**ZrHfTiN3 (P3m1): finding the biaxial strain in the (0001) plane that gives the wanted volume per atom**

Target: a volume per atom of 11.37 Å³ for ZrHfTiN3 (P3m1), within 0.02 Å³. To get there, the biaxial strain in the (0001) plane is changed and each run is calculated in UPET 0.3.1 with PET-OMat-S. Runs can be done only at -1.5, -0.75, 0, +0.75 and +1.5 %.

The first setting tried is 0 %, which gives 11.18 Å³. Stretching a crystal usually gives it more volume. With the value too low, that points to +0.75 % as the next setting. Result: 11.28 Å³. Straight-line estimate: +1.43 %. The run at +1.5 %, nearest to it, yields 11.38 Å³. That is within the tolerance of the target, so the search stops here.